Aim: find the biaxial strain in the (0001) plane at which Na2TaNbO6 (R3) has an in-plane stress of 2.89 GPa, within 0.70 GPa, using PBE in the unnamed code. Settings are limited to -3, -1.5, +1.5 and +3 %.

The search starts at -3 %, which gives -7.85 GPa. Because more stretching needs more tensile stress, a value that is too low points to +1.5 % as the next setting. It gives 3.27 GPa. The target, 2.89 GPa, is reached within tolerance, so the search ends here after two runs. Exactly 2.89 GPa would lie at about +1.35 %, interpolated between runs.